Among 11 crystals of the Cu3Au type, we look for one whose Fermi velocity equals 4.82 ×10⁵ m/s within 0.20 ×10⁵ m/s. FLEUR calculates the Fermi velocity at the LDA (VWN) level for one candidate at a time. We relax all structures with PBEsol before these calculations. Each candidate's mean atomic mass is already known and appears below.

| candidate | mean atomic mass (u) |
|---|---|
| NbCo3 | 67.4 |
| Zr3Si | 75.4 |
| TaCo3 | 89.4 |
| Ir3Mo | 168.2 |
| MnPt3 | 160.0 |
| NbRu3 | 99.0 |
| InCd3 | 113.0 |
| NbRh3 | 100.4 |
| NiHg3 | 165.1 |
| TiZn3 | 61.0 |
| LiAu3 | 149.5 |

Earlier results for crystals of the Cu3Au type show that a higher mean atomic mass mostly goes with a higher Fermi velocity. This guides the choice of the next candidate.

First, NbRh3 yields 5.32 ×10⁵ m/s. That is too high, so the next candidate has a lower mean atomic mass: NbRu3, at 99.0 u. It gives 4.85 ×10⁵ m/s. This crystal meets the target of 4.82 ×10⁵ m/s, so the search ends after two runs.